Among 10 crystals that contain molybdenum, one is sought whose formation energy equals -1.28 eV/atom within 0.04 eV/atom. The candidates are calculated one after the other with SevenNet-0 in SevenNet 0.13.0. For each candidate, the already known mean atomic mass is listed below.

| candidate | mean atomic mass (u) |
|---|---|
| ZrHfMo2N4 (Pmm2) | 65 |
| CuRh2Mo2 (I4mm) | 92 |
| VMo2N (P6_3/mmc) | 64 |
| HfTiMoN3 (Imm2) | 61 |
| W5Mo (Cmmm) | 169 |
| AlMoB3 (Cm) | 31 |
| HfMoCN (R3m) | 75 |
| V2Mo (P6_3/mmc) | 66 |
| Ni2RhIrMo12 (Fm-3) | 98 |
| HfW2MoN2 (P4mm) | 112 |

Since earlier results for crystals that contain molybdenum show that a higher mean atomic mass mostly accompanies a higher formation energy, this relation serves as a guide in choosing among the candidates.

Starting with W5Mo, the calculated formation energy is -0.01 eV/atom. The result lies above the target. The next choice is therefore HfTiMoN3, whose mean atomic mass of 61 u is lower. Its result is -1.27 eV/atom. As this agrees with the target value of -1.28 eV/atom within the tolerance, this crystal is the one sought.